### The band gap of crystals of space group Pmm2: a screening for a specified value

Calculations with WC in SIESTA are used to find which of 9 crystals of space group Pmm2 has a band gap of 1.639 eV to within 0.070 eV, treating one candidate at a time. All calculations used structures that had previously been relaxed with PBE.

The table below gives the known mean atomic mass of every candidate.

| candidate | mean atomic mass (u) |
|---|---|
| Zr3Ta3Sb2 | 132.51 |
| Zr3NbO8 | 41.21 |
| ZrNbCN | 52.54 |
| Al3B3AsP5 | 28.60 |
| TiAl4Co2Mo | 46.20 |
| Ba2VGaO6 | 49.13 |
| Na2TaNbO6 | 41.58 |
| Li2TaNbO6 | 38.37 |
| ZrPd6Mo | 103.21 |

Earlier results show a trend for crystals of space group Pmm2: those with a higher mean atomic mass mostly have a smaller band gap. Candidates are chosen with this in mind.

Beginning with ZrNbCN, the calculation yields a band gap of 0.000 eV. Because the result lies below the target, the choice falls on a crystal with a lower mean atomic mass, namely Li2TaNbO6 (38.37 u). The calculated value is 1.718 eV. The straight line defined by the two most recent results reaches the target at a mean atomic mass near 39.02 u. Accordingly, Zr3NbO8 is calculated next, its mean atomic mass of 41.21 u being the closest among those left. The result is 0.000 eV. This concludes the search without a suitable crystal. The computed values, read together with the search rule, indicate that the wanted mean atomic mass lies between 38.37 u and 41.21 u. The list of untried candidates contains none in that range. The nearest result was 1.718 eV, found for Li2TaNbO6.